**The electronic permittivity across crystals that contain titanium and the crystal closest to a target**

Which of these 9 crystals that contain titanium has an electronic permittivity of 2.5, within 0.1? We calculate the electronic permittivity one candidate at a time with PBEsol in Quantum ESPRESSO 7.5. Earlier calculations provide the band gap for every candidate, listed in the following table.

```
candidate     structure  band gap (eV)
KLaTiO4          P4/nmm          2.443
BaTi2PbO6         Fm-3m          1.856
TiRhAs     half-Heusler          0.825
Cs2TiF6           P-3m1          5.048
HfTiO4             Cmmm          2.154
Sr2ZrTiO6         Fm-3m          2.446
Hf2TiSiO8         I-4m2          3.812
ZrTiO4           I4_1/a          3.194
SrTiO3             Amm2          1.918
```

Among crystals that contain titanium, a larger band gap has mostly gone with a lower electronic permittivity in earlier results. That guides which candidate we try.

We start with BaTi2PbO6: 7.7. Above the target, so a larger band gap is next: ZrTiO4 with 3.194 eV. Result: 6.1. Since that is too high, we choose Hf2TiSiO8, with a larger band gap of 3.812 eV, and obtain 4.4. Too high, which points to a larger band gap. Cs2TiF6, at 5.048 eV, gives 2.5. That matches the target 2.5 within the tolerance, so this is the crystal we wanted.